Goal: find the biaxial strain in the (110) plane that gives Si (diamond) a Debye temperature of 622 K, to within 1 K. Method: PBEsol in Quantum ESPRESSO 7.5. Runs are possible only at 0, +1.2, +2.4 and +3.6 %.

The search begins at 0 %, where the value is 625 K. The first run used the setting at one end of the range, and its value came out too high. Only settings on one side remain, so +2.4 % is next. It gives 619 K.

The last two runs define a straight line. It meets the target at roughly +1.2 %. At +1.2 %, the nearest setting, we get 622 K. The tolerance is met, and no further run is needed.